### Searching crystals of three elements for a target maximum zone-centre phonon frequency without LO shift

Among 15 crystals of three elements, I look for a maximum zone-centre phonon frequency without LO shift of 371.24 cm⁻¹ within 20.00 cm⁻¹. Each candidate is calculated in turn with MACE-MPA-0 in MACE. For guidance, the table below gives the known mean atomic mass of each candidate.

| candidate | structure | mean atomic mass (u) |
|---|---|---|
| RbHgSe | Cmcm | 122 |
| K6CO | P-6m2 | 33 |
| Ta2NbCo9 | P4/mmm | 82 |
| AlIn5P6 | Cm | 66 |
| GaIn2Sb3 | P-3m1 | 111 |
| ZrVN | Pmn2_1 | 52 |
| TiRuO4 | Pmn2_1 | 35 |
| YScN2 | C2/m | 40 |
| TiRuO4 | I4_1md | 35 |
| FeNi2Rh | Pmm2 | 69 |
| GaPd4Ge | P-6m2 | 95 |
| CoNi2Pd | C2/m | 71 |
| NaZnN | half-Heusler | 34 |
| TaNb5N6 | P-62m | 61 |
| Er3InN | Pm-3m | 126 |

For crystals of three elements, earlier results indicate that the maximum zone-centre phonon frequency without LO shift is mostly lower where the mean atomic mass is higher. This guides my choice.

The first candidate is Ta2NbCo9, for which I obtain 249.04 cm⁻¹. The result falls short of the target. I therefore choose TaNb5N6, whose mean atomic mass is lower at 61 u, and obtain 596.56 cm⁻¹. Drawing a straight line through the two most recent results, I place the target at a mean atomic mass of about 75 u. Among those left, CoNi2Pd (71 u) lies nearest and gives 249.48 cm⁻¹. Following a straight line through the last two results, the target should lie near a mean atomic mass of 67 u. The closest remaining candidate, AlIn5P6 at 66 u, gives 388.41 cm⁻¹. I therefore take this crystal as the one I was looking for, since its result meets the target within the tolerance. In total I made four runs.